**Which of the crystals that contain magnesium has the wanted formation energy**

Calculations in the unnamed plane-wave code with PBEsol give the formation energy of one candidate at a time. The search covers 12 crystals that contain magnesium. The target is -1.7913 eV/atom, within 0.0900 eV/atom. The volume per atom of every candidate is known from earlier calculations. Here they are.

| candidate | volume per atom (Å³) |
|---|---|
| MgZn3Te4 (P3m1) | 29.191 |
| MgHg4Se5 (I-4m2) | 28.280 |
| MgInPO5 (P2_1/c) | 12.848 |
| Mg3SeO6 (R-3) | 10.259 |
| MgZn3Te2Se2 (P3m1) | 26.182 |
| MgSb2O6 (P4_2/mnm) | 11.326 |
| Mg2AlAgSe4 (I-42m) | 25.091 |
| SrMg2 (P6_3/mmc) | 30.440 |
| CaMgO2 (Pmn2_1) | 13.526 |
| MgZnCd3O5 (Cm) | 14.204 |
| Mg2Zn3CdO6 (R3) | 12.435 |
| Mg6AgSb (Amm2) | 21.482 |

For crystals that contain magnesium, earlier results help. When the volume per atom is larger, the formation energy is mostly higher as well. The choice follows this trend.

We start with MgHg4Se5. The result is -0.4026 eV/atom.

Above target, so the search turns to a smaller volume per atom. MgZnCd3O5 has 14.204 Å³ and gives -1.4105 eV/atom.

Too high. We move to a smaller volume per atom and pick MgSb2O6 (11.326 Å³). The result is -1.8104 eV/atom.

This is within the tolerance. It is the crystal we were looking for.